The mean nearest-neighbour distance of Si2GeC (Pm) depends on the pressure. We seek the setting that gives 2.037 Å, within 0.001 Å, using calculations with PBEsol in VASP 6.6.1. The search is restricted to the settings at which runs can be performed, namely 0, 1.5, 3 and 4.5 GPa.

At 0 GPa, the initial run gives 2.051 Å.

As the value found so far is too high and pressure usually brings the atoms closer together, the search continues with 3 GPa. The result at this setting is 2.037 Å. This agrees with the target within the tolerance, and the search concludes.